A formation energy of -1.55 eV/atom, within 0.07 eV/atom, is the target. The 11 candidates are crystals that contain bismuth, and each is calculated individually with SevenNet-l3i5 in SevenNet 0.13.0. The volume per atom of each candidate is known from earlier calculations. The following table lists these values.

| candidate | structure | volume per atom (Å³) |
|---|---|---|
| ZnBi2O6 | P4_2/mnm | 13.5 |
| EuMg2Bi2 | P-3m1 | 31.9 |
| KBiF6 | P4_2/mcm | 18.8 |
| CuBi | NiAs type | 21.8 |
| Ca2NbBiO6 | P4/mmm | 15.2 |
| Bi2TeCl2O | P-4m2 | 24.9 |
| BaLiBiTeO6 | F-43m | 13.1 |
| RhBi | NiAs type | 21.7 |
| Li2BiSbO4 | Pmma | 13.8 |
| YbPdBi | half-Heusler | 25.9 |
| ScRuBi2O6 | P4/mmm | 13.0 |

For crystals that contain bismuth, earlier results link volume per atom and formation energy. Those with a larger volume per atom mostly have a higher formation energy. This relation guides the choice.

The first candidate is CuBi. Its formation energy comes out as 0.11 eV/atom. Since the result is too high, BaLiBiTeO6 is chosen next for its smaller volume per atom of 13.1 Å³. It yields -1.59 eV/atom. The target was -1.55 eV/atom, and this result lies within the tolerance. This crystal is therefore the one that was sought.